# The in-plane stress of AlB2N3 (Cmc2_1) versus the biaxial strain in the (010) plane, and where it meets the target

Here the goal is an in-plane stress of 5.1 GPa for AlB2N3 (Cmc2_1), within 0.9 GPa, and the setting to vary is biaxial strain in the (010) plane. All runs use r2SCAN in VASP. As for the grid, it covers -1.6, -0.8, +0.8 and +1.6 % and nothing in between, since no other settings could be run.

A first run at -1.6 % yields -9.7 GPa. Given that more stretching needs more tensile stress and that the result is too low, -0.8 % is next. That run returned -4.7 GPa. From a linear estimate through the last two runs, the target should be near +0.77 %. The closest available setting, +0.8 %, gives 4.5 GPa. Close enough: the result is within tolerance, and three runs were needed in total.